Using CHGNet 0.3.0 in the chgnet package, we seek the biaxial strain in the (0001) plane for which the density of LaCeO3 (P3m1) comes to 6.769 g/cm³, allowing a tolerance of 0.004 g/cm³. Runs were possible at 0, +0.8, +1.6 and +2.4 % and at no other settings, which limits the question to these points.

The first run, at +2.4 %, gives 6.681 g/cm³. The value so far was too low. Because stretching a crystal usually lowers its density, the next run used +0.8 %, which gave 6.739 g/cm³. Drawing a straight line through the last two results places the target near −0.03 %. The run at 0 %, the nearest possible setting, gives 6.768 g/cm³. This lies within the tolerance, so the search ends here.

Taken together, the runs form the sequence shown in the table below, from first to last.

| strain (%) | density (g/cm³) |
|---|---|
| 2.4 | 6.681 |
| 0.8 | 6.739 |
| 0 | 6.768 |